### Search for a given maximum zone-centre phonon frequency without LO shift among crystals that contain phosphorus

The search looked for a maximum zone-centre phonon frequency without LO shift of 623.9 cm⁻¹, within 5.0 cm⁻¹, among 11 crystals that contain phosphorus. Each candidate was calculated in turn in VASP at the PBEsol level.

Below, each candidate is listed with its bulk modulus, taken from earlier calculations.

```
candidate,structure,bulk modulus (GPa)
Ga2In3P5,I-4m2,72.8
AlGa2PN2,I-4m2,142.9
AlTlAsP,P3m1,62.5
ZnGeAsP,P3m1,69.6
In4SbAsP2,Pmm2,56.3
Ga2In3As3P2,R3m,64.4
AlIn2AsP2,I-4m2,69.0
Ba2PCl,R-3m,30.9
BaCa2AsP,P4mm,29.6
Al4GaAs3P2,I-4m2,77.3
In2PBr,Pmn2_1,28.1
```

Among crystals that contain phosphorus, a higher bulk modulus had mostly gone with a higher maximum zone-centre phonon frequency without LO shift in earlier results. The choice was guided by this.

The first candidate was ZnGeAsP, whose maximum zone-centre phonon frequency without LO shift came out as 364.5 cm⁻¹. The result was too low, so a crystal with a higher bulk modulus was taken next: AlGa2PN2, whose bulk modulus is 142.9 GPa. It gave 622.3 cm⁻¹. This was the crystal sought, and the search ended after two runs.